I looked for a crystal among 10 indium-doped crystals with a substitution energy of 0.85 eV, within 0.20 eV, calculating the substitution energy for one candidate at a time with PET-OMAD-S+D3(BJ) in UPET. The table below gives the distance to the site's neighbours of every candidate, taken from earlier calculations.

| candidate | crystal structure | defect | mean distance to neighbours (Å) |
|---|---|---|---|
| GaAgTe2 | I-42d | In-doped, cell of 32 atoms | 2.761 |
| Zn3Cd2Se4S | R3m | In-doped, cell of 40 atoms | 2.504 |
| AlP | zinc blende | In-doped, cell of 32 atoms | 2.498 |
| Mg5ZnO6 | C2/m | In-doped, cell of 24 atoms | 2.199 |
| Al2GaN3 | P3m1 | In-doped, cell of 48 atoms | 2.074 |
| Ge5Sn3 | P3m1 | In-doped, cell of 32 atoms | 2.565 |
| ZnCd3Se4 | P-43m | In-doped, cell of 32 atoms | 2.596 |
| TiO2 | P4_2/mnm | In-doped, +1.2% biaxial strain in the (001) plane, cell of 24 atoms | 2.116 |
| Cu2ZnSnS4 | I-42m | In-doped, cell of 32 atoms | 2.473 |
| Sc2CdO4 | R3m | In-doped, cell of 28 atoms | 2.089 |

In earlier results for indium-doped crystals, the ones whose distance to the site's neighbours is larger mostly have a substitution energy that is lower. This trend, which I apply only within indium-doped crystals, guided the choice.

For the first candidate, In-doped ZnCd3Se4, the calculation gives 0.49 eV. To raise the result, I turned to In-doped Ge5Sn3, which has a smaller distance to the site's neighbours of 2.565 Å. Its result is 0.45 eV. The result of In-doped Ge5Sn3 departs from the expected trend and moves away from the target, so more than the distance to the site's neighbours is involved. The search went on. To raise the result, I turned to In-doped Zn3Cd2Se4S, which has a smaller distance to the site's neighbours of 2.504 Å. Its result is 0.43 eV. The result for In-doped Zn3Cd2Se4S moved away from the target, contrary to the rule of thumb, so the distance to the site's neighbours is clearly not the only factor. I continued the search from here. To raise the result, I turned to In-doped Cu2ZnSnS4, which has a smaller distance to the site's neighbours of 2.473 Å. Its result is 0.87 eV. This crystal is therefore the one I was looking for.